Share of Si replaced by Ge and the mean nearest-neighbour distance of Si (diamond)

Using PBE in Quantum ESPRESSO 7.5, I searched for the share of Si replaced by Ge at which Si (diamond) has a mean nearest-neighbour distance of 2.4612 Å, within 0.0060 Å. The answer has to come from runs at 0, 25, 62.5, 87.5 and 100 %, as I cannot run at any other setting.

I started at 0 %, which gives 2.3677 Å.
The first run was at an extreme setting and gave a value that was too low. Only settings on one side of it remain, so I continued with 25 %, which gives 2.3857 Å.
Since the step went the right way but stopped short, I continued to 87.5 %, which gives 2.4590 Å.
The result meets the target of 2.4612 Å within the tolerance, so the search ends after three runs.